**Finding the share of Si replaced by Ge that gives WSi2 (I4/mmm) a chosen shear modulus**

The question is: what share of Si replaced by Ge brings the shear modulus of WSi2 (I4/mmm) to 176 GPa, to within 3 GPa? The calculations use PBEsol in the unnamed plane-wave code. Only the following settings can be used in a run: 0, 25, 50, 75 and 100 %.

We start at 25 %. The result is 188 GPa. Too high. A single run does not say which way to change the setting, so the next run is at 75 %. It gives 159 GPa. A straight line through the last two runs reaches the target at about 46 %. The nearest available setting is 50 %, and it gives 175 GPa. The result meets the target of 176 GPa within the tolerance. The search stops here.